We search 10 sheets that contain tin for an electron affinity of 5.068 eV, within 0.100 eV, with one HSE06@PBE calculation in GPAW per candidate. Structural relaxation was carried out beforehand with PBEsol. From earlier calculations, the candidates have the following band gaps.

```
candidate	band gap (eV)
Na2SnH6O6	5.7
Na2SnH6Se6	2.9
Hf2SnS6	2.0
ZrSn2S6	1.9
SnSe2	1.4
Mg2SnBr6	3.7
Na2SnH6S6	3.8
ZrPtSn2Se4S4	1.1
HfSn3Se2S6	1.4
HfSnO3	4.7
```

For sheets that contain tin, earlier results indicate that the electron affinity is mostly smaller where the band gap is larger. This guides the choice.

ZrPtSn2Se4S4 comes first and gives 5.217 eV.

Being too high, the result calls for a larger band gap. SnSe2, with 1.4 eV, gives 5.018 eV.

This is the crystal sought, and the search ends.